Screening of crystals that contain oxygen for a given longitudinal speed of sound

Among 9 crystals that contain oxygen, we searched for one with a longitudinal speed of sound of 8.209 km/s to within 0.090 km/s. Each candidate was calculated in turn with SOGGA as implemented in VASP 6.6.1.

The candidates and their known mean atomic mass are listed below.

```json
[
  {"candidate": "Zr2SiGeO8", "structure": "I-4m2", "mean atomic mass (u)": 34.3},
  {"candidate": "LaLuO3", "structure": "P-6m2", "mean atomic mass (u)": 72.4},
  {"candidate": "ZrHfSiGeO8", "structure": "I-4m2", "mean atomic mass (u)": 41.5},
  {"candidate": "W2S5O", "structure": "I4/mmm", "mean atomic mass (u)": 68.0},
  {"candidate": "Y3AlO6", "structure": "R3", "mean atomic mass (u)": 39.0},
  {"candidate": "LaScO3", "structure": "P-6m2", "mean atomic mass (u)": 46.4},
  {"candidate": "YAl3O6", "structure": "R3", "mean atomic mass (u)": 26.6},
  {"candidate": "Hf2SiGeO8", "structure": "I-4m2", "mean atomic mass (u)": 48.8},
  {"candidate": "TeSeO6", "structure": "R-3", "mean atomic mass (u)": 37.8}
]
```

The search is guided by a trend seen in earlier results for crystals that contain oxygen. In these, a higher mean atomic mass is mostly accompanied by a lower longitudinal speed of sound.

The first candidate was W2S5O, with a longitudinal speed of sound of 5.978 km/s.

The value was too low. The next candidate, TeSeO6, has a lower mean atomic mass of 37.8 u, and it gave 6.718 km/s.

Since the value was below the target, we chose a crystal with a lower mean atomic mass. The choice was YAl3O6, at 26.6 u, which gave 8.612 km/s.

A linear estimate based on the last two results points to a mean atomic mass of about 29.0 u. The next candidate was therefore Zr2SiGeO8, at 34.3 u, which gave 8.178 km/s.

It is therefore the crystal that was looked for. The search required four runs.